### Searching crystals of three elements for a target density

The goal is a density of 4.2 g/cm³, within 0.2 g/cm³, among 12 crystals of three elements. Each candidate is calculated in turn, using HSE06 in the unnamed plane-wave code.

Known values of mean atomic mass for all candidates:

| candidate | structure | mean atomic mass (u) |
|---|---|---|
| ZnBeTe2 | I-42d | 82.4 |
| Ga2SiS | I-42d | 49.9 |
| GaCuS2 | I-42d | 49.3 |
| WMoO6 | P4/n | 47.0 |
| SiGe2Sn | P-4m2 | 73.0 |
| Cu2GeSe3 | Cm | 72.8 |
| CaHfN2 | I4_1/amd | 61.6 |
| Mg2VO3 | Immm | 24.6 |
| CuInS2 | I-42d | 60.6 |
| In4NiPd | P4/mmm | 104.1 |
| HfTaSi | P4/nmm | 129.2 |
| TiTaSi4 | F222 | 56.9 |

Earlier results for crystals of three elements show that those with a higher mean atomic mass mostly have a higher density. This guides the choice of candidates. A first run on Cu2GeSe3 yields 5.5 g/cm³. The value lies above the target. Next is TiTaSi4, whose mean atomic mass of 56.9 u is lower, and it gives 6.7 g/cm³. Contrary to the rule of thumb, TiTaSi4 moved further from the target. Mean atomic mass alone does not decide the outcome, and we carry on. With the result too high, we turn to Mg2VO3, which has a lower mean atomic mass (24.6 u). Result: 4.3 g/cm³. This crystal is the one sought, so the search ends after three runs.